Finding the crystal among films that contain lithium with the wanted ionisation energy

Which of these 12 films that contain lithium has an ionisation energy of 5.41 eV, within 0.20 eV? We calculate the ionisation energy one candidate at a time with LDA in VASP. Here is the mean nearest-neighbour distance of every candidate, as found in earlier calculations.

| candidate | crystal structure | film | mean nearest-neighbour distance (Å) |
|---|---|---|---|
| LiNbO3(11-20) | R3c | 5.1 Å | 1.86 |
| LiAsO3(11-20) | R-3 | 9.6 Å | 1.81 |
| Li3AlGa2O6(100) | C2/m | 4.3 Å | 1.83 |
| Li3ICl2(100) | I4/mmm | 3.9 Å | 2.40 |
| RbLiO(11-20) | P6_3/mmc | 3.4 Å | 2.00 |
| Li2HfO3(100) | C2/m | 4.7 Å | 2.06 |
| SrLiSb(010) | Pnma | 4.7 Å | 2.86 |
| Li5Br2Cl3(11-20) | R-3m | 7.2 Å | 2.37 |
| LiSbSe2(010) | Cm | 8.4 Å | 2.57 |
| LiBeAs(001) | P4/nmm | 12.1 Å | 2.41 |
| LiZnSb(11-20) | P6_3mc | 8.7 Å | 2.62 |
| LiF(001) | rock salt | 5.9 Å | 1.94 |

For films that contain lithium, past results suggest that a lower ionisation energy usually comes with a larger mean nearest-neighbour distance. We pick candidates with that in mind.

Our first calculation, for LiSbSe2(010), gives 5.00 eV.

The result is below the target, so the next pick has a smaller mean nearest-neighbour distance. That is Li3ICl2(100), with 2.40 Å, and it gives 5.48 eV.

This is the one we were looking for, found after two runs.